### Picking a crystal by its Young's modulus from crystals that contain gallium

Our task is to find, among 9 crystals that contain gallium, a crystal whose Young's modulus is 259.2 GPa, within 7.0 GPa. We use MACE-MPA-0 in MACE and calculate one candidate after another.

From earlier calculations we already know the volume per atom of each candidate. Here they are:

\begin{tabular}{lrr}
\hline
candidate & structure & volume per atom (Å³) \\
\hline
Al3Ga3PN5 & Cm & 12.7 \\
GaFe3O6 & R3 & 10.6 \\
GaPt7 & Fm-3m & 15.5 \\
Zn3AlGa2In3O12 & Cm & 12.0 \\
GaInSe3 & P6\_3/mmc & 25.6 \\
Ga2In4SbAs2P3 & Cm & 26.9 \\
Sc2AlGa3N6 & Pm & 10.2 \\
GaInO3 & R-3 & 11.5 \\
GaSbSe3 & Cc & 30.0 \\
\hline
\end{tabular}

To choose well, we use what earlier results show for crystals that contain gallium, namely that a larger volume per atom mostly comes with a lower Young's modulus.

We start with Al3Ga3PN5. Its Young's modulus comes out as 196.0 GPa. The value is below the target. We move to a smaller volume per atom and pick Sc2AlGa3N6, with 10.2 Å³, which gives 257.3 GPa. This crystal matches the target of 259.2 GPa, so we are done after two runs.